This section finds the biaxial strain in the (001) plane at which Fe2NiPt (P2/m) has a volume per atom of 12.691 Å³, within 0.030 Å³. The runs use PBE in VASP 6.6.1. Runs are available only at -1.5, -0.75, 0, +0.75 and +1.5 %.

A first run is made at 0 %. The result is 12.764 Å³.
The next run uses -1.5 % and gives 12.497 Å³. This choice follows from the last result, which was too high, and from the fact that stretching a crystal usually gives it more volume.
A straight line through the last two points crosses the target at about -0.41 %. The run at -0.75 %, the nearest setting, gives 12.631 Å³.
The settings -0.75 % and 0 % are neighbours. The target of 12.691 Å³ lies between their results. Neither result is within the tolerance. The closest is -0.75 %, with 12.631 Å³. A straight line between the two results reaches the target at about -0.41 %.